Among 9 crystals of space group P-3m1 that contain platinum, we want one whose maximum zone-centre phonon frequency without LO shift is 287.9 cm⁻¹, within 20.0 cm⁻¹. The maximum zone-centre phonon frequency without LO shift is calculated for each candidate in turn, with PBEsol in VASP. Here is the known mean atomic mass for every candidate.

| candidate | mean atomic mass (u) |
|---|---|
| PdPtTe2 | 139.18 |
| K2PtF6 | 43.03 |
| Rb2PtSi2 | 84.44 |
| Rb2PtGe2 | 102.26 |
| Sr2NiPtO6 | 52.50 |
| Cu2Pt3 | 142.47 |
| Cu3Pt2 | 116.16 |
| Rb2PtC2 | 78.01 |
| PdPtSn2 | 134.73 |

The choice is guided by earlier results for crystals of space group P-3m1 that contain platinum, where a higher mean atomic mass usually came with a lower maximum zone-centre phonon frequency without LO shift.

1. Our first run is on PdPtSn2, which gives 211.3 cm⁻¹.
2. That is too low, so we move to a crystal with a lower mean atomic mass: Cu3Pt2, at 116.16 u. It gives 261.5 cm⁻¹.
3. A linear estimate from the last two points lands at about 106.39 u for mean atomic mass. The closest remaining candidate is Rb2PtGe2 (102.26 u), which gives 395.2 cm⁻¹.

That wraps up the search. Going by the results so far and the rule we used to guide it, the crystal we want should have a mean atomic mass between 102.26 u and 116.16 u, but none of the untried candidates falls in that range. The closest result was Cu3Pt2's, at 261.5 cm⁻¹.